Determination of the biaxial strain in the (0001) plane at which AlGaIn2O6 (P-6m2) attains a target mean nearest-neighbour distance

It was to be determined at which biaxial strain in the (0001) plane the mean nearest-neighbour distance of AlGaIn2O6 (P-6m2) comes to 1.980 Å within 0.001 Å. Calculations were performed with UPET at the PET-OMat-S level. Calculations can be performed only at the following settings: -2.25, -1.5, -0.75 and 0 %.

The first run, at 0 %, gave 1.985 Å. A value that is too high has been obtained up to this point. Since stretching a crystal usually moves its atoms apart, the setting -0.75 % is selected next, and the result is 1.983 Å. The last step went in the right direction but not far enough. The next run was therefore made further on, at -1.5 %, and gave 1.980 Å. This lies within the tolerance, and the search is ended.